**Screening crystals of space group R3m that contain selenium for a target Debye temperature**

Which of 10 crystals of space group R3m that contain selenium has a Debye temperature of 198.6 K, within 8.0 K? The Debye temperature is calculated with PET-OMat-S in UPET 0.3.1, one candidate at a time. Listed below is the mean nearest-neighbour distance for each candidate, taken from earlier calculations.

\begin{tabular}{lr}
\hline
candidate & mean nearest-neighbour distance (Å) \\
\hline
Hg2TeSe & 2.76 \\
ZnBe3Se3S & 2.22 \\
CaMnSeS & 2.73 \\
NiCuTeSe & 2.55 \\
LiCrSeS & 2.50 \\
Cd2TeSe & 2.73 \\
Mg5Hg3Se4S4 & 2.55 \\
GaCdAsSe & 2.54 \\
Zn2TeSe & 2.54 \\
Mg6CdTe4Se3 & 2.70 \\
\hline
\end{tabular}

Earlier results for crystals of space group R3m that contain selenium show that those with a larger mean nearest-neighbour distance mostly have a lower Debye temperature. This guides the choice. Starting with Hg2TeSe gives 141.9 K. That is too low, so a crystal with a smaller mean nearest-neighbour distance is next: Mg6CdTe4Se3, whose mean nearest-neighbour distance is 2.70 Å. It gives 197.7 K. That matches the target of 198.6 K, so this is the crystal the search was looking for. Total: two runs.